## Finding a target ionisation energy among films with (001) faces

Calculations with r2SCAN in VASP 6.6.1, done one candidate at a time, were used to find which of 12 films with (001) faces has an ionisation energy of 5.162 eV, within 0.100 eV. The input structures are PBE-relaxed. Each candidate already has a calculated band gap from earlier work. These are the values:

```
candidate     crystal structure                     film  band gap (eV)
ZnWO4(001)                 P2/c                   10.0 Å           3.51
RbBH4(001)                F-43m                   13.9 Å           6.38
Ag2CO3(001)              P2_1/m                   15.0 Å           1.07
Sc2AlN3(001)             I4/mmm                   19.6 Å           0.54
TaAlO4(001)                C2/m                    6.2 Å           4.79
MgH2(001)                rutile                   12.0 Å           3.99
LaNbO4(001)              I4_1/a                    8.8 Å           4.28
Ba2PbO4(001)             I4/mmm                   20.1 Å           1.46
RuP4(001)                   P-1                   11.7 Å           0.43
Si3Ge(001)                 C2/m          6.7 Å, H-capped           1.90
Ge3SeO5(001)                  –  11 Å, Se at the surface           1.62
KSbS2(001)                 C2/c                   14.8 Å           1.64
```

Previous results for films with (001) faces say that a larger band gap mostly means a higher ionisation energy, at least within this group. The search relies on that. TaAlO4(001) first: 7.138 eV. Too high, so next a crystal with a smaller band gap: Si3Ge(001) (1.90 eV), which gives 5.341 eV. From a straight-line estimate the target should lie at a band gap of about 1.61 eV. Next is Ge3SeO5(001) (1.62 eV), giving 6.627 eV. The result for Ge3SeO5(001) moved away from the target, against the rule of thumb, so band gap is not the only factor. Since the value is too high, a smaller band gap is needed. RuP4(001), with 0.43 eV, gives 5.134 eV. This crystal meets the target within the tolerance. Total: four runs.